The question is at which strain along [0001] under uniaxial stress the volume per atom of AlInAs2 (R3m) comes to 25.236 Å³, within 0.020 Å³. It was answered by calculations with r2SCAN using GPAW. No settings other than -3, -2, -1 and 0 % can be used in the calculations.

The calculation at -3 %, the first of the series, gave 25.103 Å³. Because stretching a crystal usually gives it more volume, a value that is too low indicates on which side the next setting should lie. Accordingly, -1 % was tried, with a result of 25.381 Å³.

A linear estimate from the last two runs places the target near -2.0 %. The run was made at -2 %, the closest setting available, and gave 25.241 Å³. This lies within the tolerance, and the search was ended after three runs.